Among 10 films with (010) faces, one with an ionisation energy of 5.761 eV, within 0.080 eV, is sought. Calculations with PBEsol+D3(BJ) in SIESTA are run one candidate at a time. The crystal structures were relaxed beforehand with another method, PBEsol. Earlier calculations give the band gap of each candidate. The table lists these values.

| candidate | crystal structure | film | band gap (eV) |
|---|---|---|---|
| In2Ag3BiO6(010) | C2/m | 5.1 Å | 1.160 |
| GaIn3N4(010) | Cm | 8.6 Å | 0.609 |
| Al2B2SbAs3(010) | Cm | 7.4 Å | 0.463 |
| ZnCd3Se4(010) | Cm | 10.5 Å | 1.672 |
| SiGeO4(010) | Cmmm | 15.3 Å | 2.222 |
| Cd2SeS(010) | Pmc2_1 | 14.6 Å | 1.218 |
| Si2N2O(010) | Cmc2_1 | 5.5 Å | 2.669 |
| Na3AlGeSe(010) | Ima2 | 20.6 Å | 0.503 |
| Ga4InSb4P(010) | Cm | 8.6 Å | 0.755 |
| Mg3ZnO4(010) | C2/m | 7.5 Å | 1.424 |

Among films with (010) faces, a larger band gap mostly goes with a higher ionisation energy. This follows from earlier results and guides the search.

1. For SiGeO4(010), the first candidate, the calculated ionisation energy is 7.702 eV.
2. This is too high, so the next candidate has a smaller band gap: In2Ag3BiO6(010), with 1.160 eV. It gives 4.794 eV.
3. By a linear estimate, the target needs a band gap of about 1.513 eV. Among the remaining crystals, Mg3ZnO4(010) is closest at 1.424 eV. Its result is 4.333 eV.
4. This goes against the rule of thumb. Mg3ZnO4(010) moved the result away from the target, so other factors besides the band gap matter. The search continues. Since the value is too low, we move to a larger band gap. The candidate is ZnCd3Se4(010) (1.672 eV), which gives 5.748 eV.

The value fits the target within the tolerance. The search ends after four runs.